The task is to find, among 9 selenium vacancies, one with a defect formation energy of 3.180 eV within 0.030 eV. Candidates are calculated one by one with PBE+D3(BJ) in VASP.

Earlier calculations give the maximum shift of a host atom of each candidate:

| candidate | crystal structure | defect | max. shift of a host atom (Å) |
|---|---|---|---|
| NbMoSe2S2 | P3m1 | Se vacancy (next to 3 Nb), cell of 23 atoms | 0.315 |
| MoSeS | P-3m1 | Se vacancy, cell of 23 atoms | 0.049 |
| Mo4Te2Se3S3 | Pm | Se vacancy (site 1 of 3), cell of 23 atoms | 0.093 |
| ZrTeSe | P3m1 | Se vacancy, cell of 26 atoms | 0.293 |
| Hf2TiSe6 | P-3m1 | Se vacancy (site 2 of 3), cell of 35 atoms | 0.268 |
| Hf2TeSe3 | P3m1 | Se vacancy (site 2 of 3), cell of 23 atoms | 0.037 |
| LiTi3Se6 | P-3m1 | Se vacancy (site 1 of 3), cell of 29 atoms | 0.305 |
| WMoSe4 | P-6m2 | Se vacancy (next to 3 W), cell of 23 atoms | 0.098 |
| Hf2TiTa2Se10 | P3m1 | Se vacancy (site 9 of 10), cell of 44 atoms | 0.410 |

For selenium vacancies, earlier results link a larger maximum shift of a host atom to a lower defect formation energy in most cases. The choice of the next candidate follows this trend.

The first candidate is the Se vacancy in LiTi3Se6, with a defect formation energy of 2.991 eV.

Too low, so the search moves to a smaller maximum shift of a host atom. The choice is the Se vacancy in Hf2TiSe6, with 0.268 Å, which gives 2.749 eV.

Against the rule of thumb, the Se vacancy in Hf2TiSe6 moved the result away from the target. The maximum shift of a host atom alone does not decide the outcome. Since the value lies below the target, the Se vacancy in WMoSe4 is chosen next for its smaller maximum shift of a host atom of 0.098 Å. It yields 3.196 eV.

This is the crystal that was looked for, and the search stops here.